This search concerns Al4GaP5 (Cm). We want its in-plane stress to come to -1.202 GPa, within 0.200 GPa, by choosing the biaxial strain in the (001) plane. Each setting is calculated with GFN1-xTB in tblite. Settings in between cannot be run. The allowed settings are -2, -1, +1 and +2 %.

At +2 %, the first run gives 2.276 GPa. Our value is too high. It is known that more stretching needs more tensile stress. This points to -1 % as the next setting. With -1 %, the value is -1.274 GPa.

The tolerance is met. The search took two runs in total. By interpolation between the runs, the value -1.202 GPa lies at about -0.94 %.